The goal is a mean nearest-neighbour distance of 2.5520 Å for ZrTiS6 (Pm), with a tolerance of 0.0100 Å. We vary the share of S replaced by Se and calculate each case with rVV10 in the unnamed code. The available settings are limited to 0, 33.3, 50, 83.3 and 100 %. Other settings cannot be computed.

Our first run is at 50 %. It yields 2.4265 Å.
We are below the target so far. To learn which way to go, we calculate at 0 % as well, which gives 2.3225 Å.
The last step went the wrong way. The next run is on the other side, at 83.3 %, and gives 2.5000 Å.
The direction was right and the step too short. A run further on, at 100 %, gives 2.5507 Å.
This meets the target of 2.5520 Å within the tolerance. The search took four runs.